## Screen of crystals that contain selenium by minimum direct gap

This section looks for a crystal among 8 crystals that contain selenium whose minimum direct gap is 1.2 eV, within 0.1 eV. Candidates are calculated one after another with r2SCAN+rVV10 in the unnamed plane-wave code. The table below lists the volume per atom of each candidate, taken from earlier calculations.

| candidate | structure | volume per atom (Å³) |
|---|---|---|
| GeSe | GeS type | 23.66 |
| Bi2Te2Se | R-3m | 32.98 |
| SnSe2 | CdI2 type | 26.33 |
| WSe2 | 2H-MoS2 type | 20.67 |
| SnSe | GeS type | 27.20 |
| InSe | P6_3/mmc | 29.56 |
| GaSe | P6_3/mmc | 24.58 |
| MoSe2 | 2H-MoS2 type | 20.65 |

Guided by earlier results for crystals that contain selenium, the search assumes that a larger volume per atom mostly means a smaller minimum direct gap. First in line is GaSe, with a minimum direct gap of 1.5 eV. The result exceeds the target. Moving to a larger volume per atom, the next candidate is SnSe (27.20 Å³), which gives 1.2 eV. This crystal is the one that was looked for, found after two runs.